Search over biaxial strain in the (0001) plane for a given strain normal to the plane of YB2 (P6/mmm)

This search determines the biaxial strain in the (0001) plane that gives YB2 (P6/mmm) a strain normal to the plane of -0.856 % within 0.090 %. Each run is a PBE calculation in Quantum ESPRESSO 7.5. Only the following settings can be computed: -2, -1, +1 and +2 %.

The first run, at -2 %, gives 1.010 %. The next run uses +1 % and gives -0.424 %. It was chosen because the value so far is too high and a crystal that is stretched in a plane usually gets thinner across it. The last two runs define a straight line that meets the target at about +1.9 %. Running at the nearest available setting, +2 %, gives -0.824 %. The result lies close enough to the target of -0.856 %, so no further run is needed.

The following table gives every run described above, in chronological order.

\begin{tabular}{lr}
\hline
strain (\%) & normal strain (\%) \\
\hline
-2 & 1.010 \\
1 & -0.424 \\
2 & -0.824 \\
\hline
\end{tabular}